The question is which biaxial strain in the (001) plane brings the density of TiN (rock salt) to 5.59 g/cm³, with a tolerance of 0.01 g/cm³. It is answered with PBEsol calculations in the unnamed code. Results can be obtained for -0.75, 0, +0.75 and +1.5 %, and for no setting in between or beyond.

A first run at +1.5 % yields 5.40 g/cm³. The value so far is too low. Since stretching a crystal usually lowers its density, the next setting is 0 %, which gives 5.53 g/cm³. A straight line through the last two runs reaches the target at about −0.69 %. The nearest available setting is −0.75 %, which gives 5.60 g/cm³. With this result the target of 5.59 g/cm³ is met within the tolerance, after three runs in total.